Finding the biaxial strain in the (0001) plane that gives In4As3P (R3m) a chosen density

At which biaxial strain in the (0001) plane does the density of In4As3P (R3m) reach 5.276 g/cm³, within 0.010 g/cm³? Calculations with GFN1-xTB in tblite answer this. Runs are possible only at 0, +1.5, +3 and +4.5 %.

The search starts at 0 %. The result is 5.365 g/cm³. So far the value is too high. It is known that stretching a crystal usually lowers its density. This points to +3 % as the next setting. The result is 5.199 g/cm³. By a straight line through the last two results, the target lies at about +1.6 %. The nearest setting available is +1.5 %. There the result is 5.283 g/cm³. This lies within the tolerance. The search ends after three runs.